Using PBEsol in GPAW, we calculate the band gap of 10 crystals that contain rubidium one at a time until one comes to 3.244 eV, within 0.100 eV.

The following table summarises what earlier calculations tell us about the formation energy of each candidate.

| candidate | formation energy (eV/atom) |
|---|---|
| CsRbSnI6 (P4/nmm) | -1.118 |
| RbNaLi2Se4 (P-3m1) | -0.720 |
| CsRbPdBrCl5 (Imm2) | -1.259 |
| RbInSe2 (R-3m) | -0.832 |
| Rb3KBi8 (P-4m2) | -0.313 |
| Rb2TiCl6 (Fm-3m) | -1.897 |
| Rb2CdSeSO6 (R-3m) | -1.444 |
| CsRbCa2I6 (P4/mmm) | -1.765 |
| Rb3TaO8 (I-42m) | -1.478 |
| Rb2Mg2SbP (P4mm) | -0.589 |

For crystals that contain rubidium, earlier results suggest that the band gap is mostly smaller where the formation energy is higher. We let this guide the search.

1. The first candidate is RbNaLi2Se4, and its band gap comes out as 0.538 eV.
2. Too low, so we move to a lower formation energy and try CsRbCa2I6 (-1.765 eV/atom). Its result is 3.553 eV.
3. From the last two results, a straight line reaches the target at a formation energy of about -1.658 eV/atom. We take Rb3TaO8 (-1.478 eV/atom), the nearest remaining candidate, and get 3.234 eV.

So this is the crystal in question, and no further candidates need to be checked.